Y2InN3 (P-3m1): the pressure that gives the wanted minimum direct gap

The pressure at which the minimum direct gap of Y2InN3 (P-3m1) reaches 1.870 eV, within 0.004 eV, is sought by calculations with PBEsol in the unnamed plane-wave code. Calculations are available for 0, 5, 10 and 15 GPa only.

Starting at 15 GPa, a value of 1.841 eV is obtained.

Since the value at the extreme setting was already too low, the search is limited to the settings on one side. 10 GPa is tried next and gives 1.871 eV.

This result lies within the tolerance, so no further runs are made.